This search looked for the biaxial strain in the (001) plane that brought the volume per atom of CoCuTe4 (P2_1/c) to 21.92 Å³, within 0.07 Å³, using PBEsol calculations in VASP 6.6.1. The settings open to the runs were limited to -1.5, 0, +1.5 and +3 %.

The starting point was 0 %, where the value came out as 21.44 Å³. At this point the result was too low. It is known that stretching a crystal usually gives it more volume, so the search moved to +1.5 %. This gave 21.90 Å³. That value was close enough to 21.92 Å³, and the search stopped there, having taken two runs.